Among 9 crystals of space group P2/m, one with a maximum atomic spin moment of 1.554 μB, within 0.050 μB, is sought. The maximum atomic spin moment is calculated for one candidate after another with LDA in SIESTA 5.4.2. Relaxation of the structures had been carried out beforehand with PBE+D3(BJ). Earlier calculations give the following values of the density of states near the Fermi level for the candidates.

```
candidate,DOS within 0.2 eV of the Fermi level (states/eV per atom)
VAlTe4,0.6
VBiS4,0.4
VPtTe4,0.7
VInSe4,0.6
VBiSe4,0.5
HfVS4,0.5
HfVTe4,0.6
VBiTe4,0.6
VPtSe2S2,0.5
```

It is known from earlier results for crystals of space group P2/m that the maximum atomic spin moment is mostly larger when the density of states near the Fermi level is higher. The search is directed accordingly.

1. For VBiTe4, taken first, the maximum atomic spin moment is found to be 1.039 μB.
2. The value lies below the target. The next candidate, VPtTe4, has a higher density of states near the Fermi level (0.7 states/eV per atom) and yields 1.585 μB.

The crystal sought is thus found after two runs.